For Eu2Al3Ga (R-3m), we search for the biaxial strain in the (0001) plane that gives a volume per atom of 20.27 Å³ within 0.05 Å³, using PBEsol in VASP. The data set contains runs at -2.25, -1.5, -0.75 and 0 % only.

At 0 %, the first calculation yields 20.61 Å³. The value so far is too high. Since stretching a crystal usually gives it more volume, the search moves to -1.5 %, which gives 20.16 Å³. With the target between the values at -1.5 % and 0 %, we try -0.75 % next. It gives 20.39 Å³. Between -1.5 % and -0.75 % the result passes the target of 20.27 Å³, but both values stay outside the tolerance and no further setting is available. The best result is 20.16 Å³, at -1.5 %. A straight line through the two results reaches the target at about -1.14 %.